A series of PBE calculations with VASP was used to identify the biaxial strain in the (010) plane at which the density of AlAg (Pmmn) comes to 6.717 g/cm³, within 0.008 g/cm³. Calculations are available only at the following settings: -1.2, 0, +1.2 and +2.4 %.

The first setting, +1.2 %, gives a value of 6.597 g/cm³.

Because stretching a crystal usually lowers its density, a value that is too low indicates on which side the target lies. The next run was therefore made at −1.2 % and yielded 6.722 g/cm³. With the target of 6.717 g/cm³ reproduced within the tolerance, the search is complete.